## Finding a target Debye temperature among crystals that contain lead

The question here is which of 11 crystals that contain lead reaches a Debye temperature of 245.56 K, within 10.00 K. Candidates are calculated one after the other with vdW-DF-cx, using SIESTA.

The table below lists the mean atomic mass of each candidate, which was known before the search began.

\begin{tabular}{lrr}
\hline
candidate & structure & mean atomic mass (u) \\
\hline
TiPbSO2 & P4/mmm & 64 \\
YPbPTe & P4/mmm & 114 \\
Sr3PbO & Pm-3m & 97 \\
PbTe & rock salt & 167 \\
Ca3PbO & Pm-3m & 69 \\
Li2SnPb & P4/mmm & 85 \\
GeSnPb2 & P-4m2 & 151 \\
HgPbTe2 & R-3m & 166 \\
Mg2Pb & antifluorite & 85 \\
BaNb2PbO6 & Fm-3m & 63 \\
GePbSeS & R3m & 98 \\
\hline
\end{tabular}

Within crystals that contain lead, previous results show an opposite trend between the two properties: as the mean atomic mass increases, the Debye temperature mostly decreases. The next candidate is chosen with this in mind.

PbTe is calculated first, with a result of 187.80 K. Too low, so the next choice is GeSnPb2, whose mean atomic mass is lower (151 u). The result is 146.40 K. GeSnPb2 did not follow the rule of thumb: its result lies further from the target. The mean atomic mass is therefore not all that matters. The search goes on. To bring the result up, the search picks a crystal with a lower mean atomic mass: YPbPTe (114 u). It gives 252.91 K. This crystal meets the target of 245.56 K, which ends the search.